Here the task was to find, among 11 crystals of three elements, a crystal with a density of 4.0 g/cm³ (tolerance 0.2 g/cm³). We worked through them one by one with LDA calculations in GPAW. We already had the mean atomic mass for each candidate, as the table below shows.

| candidate | structure | mean atomic mass (u) |
|---|---|---|
| LaGa3Pd | I-4m2 | 91 |
| Si4GeSn | C222_1 | 51 |
| TaNbSi4 | F222 | 64 |
| ZrPtSi | half-Heusler | 105 |
| NaSbSe2 | R-3m | 76 |
| Ga3AlAs4 | P3m1 | 67 |
| CaFeH3 | cubic perovskite | 20 |
| MgSiN2 | I-42d | 20 |
| Cu2ClF | P4/mmm | 45 |
| CaLiBi | half-Heusler | 85 |
| GaCuTe2 | I-42d | 97 |

The choice was guided by earlier results for crystals of three elements, where those with a higher mean atomic mass mostly also had a higher density.

We picked Ga3AlAs4 to start with, and it came out at 5.0 g/cm³.

With the result above the target, we chose Si4GeSn, which had a lower mean atomic mass at 51 u, and got 3.8 g/cm³.

So this was the crystal we had been looking for.